We look for a crystal with a change in volume per atom of 0.673 %, allowing 0.100 %. There are 9 candidates, all point defects in crystals that contain molybdenum. The calculations use EAM in LAMMPS 22 Jul 2025, one candidate at a time.

Each candidate has a known distance to the site's neighbours from earlier calculations. See the table.

\begin{tabular}{lrrr}
\hline
candidate & crystal structure & defect & mean distance to neighbours (Å) \\
\hline
W2Mo & I4/mmm & Fe-doped, cell of 27 atoms & 2.71 \\
WMo & CsCl type & 25\% Pb & 2.83 \\
TiTaMo6 & P4/mmm & Pb-doped, cell of 32 atoms & 2.86 \\
TiMo7 & Cmmm & Ta-doped, cell of 32 atoms & 2.74 \\
NiMo & P4/mmm & 25\% W, +1.6\% biaxial strain in the (001) plane & 2.66 \\
TiMo2 & Fmmm & 12.5\% Zr & 2.82 \\
WMo7 & Im-3m & Au-doped, cell of 32 atoms & 2.74 \\
PtMo3 & Pm-3n & 25\% Au & 2.83 \\
TaMo4 & I4/m & Zr-doped, cell of 25 atoms & 2.78 \\
\hline
\end{tabular}

Earlier results for point defects in crystals that contain molybdenum help here. In these, the change in volume per atom is mostly larger when the distance to the site's neighbours is larger. Start with Au-doped WMo7. The result is 0.411 %. This is too low, so we need a larger distance to the site's neighbours. Zr-doped TaMo4 has 2.78 Å. Its result is 0.570 %. Draw a straight line through the last two results. It meets the target at a distance to the site's neighbours of about 2.81 Å. So we try TiMo2 with 12.5% Zr, whose distance to the site's neighbours is 2.82 Å. It gives 0.737 %. This is the crystal we were looking for.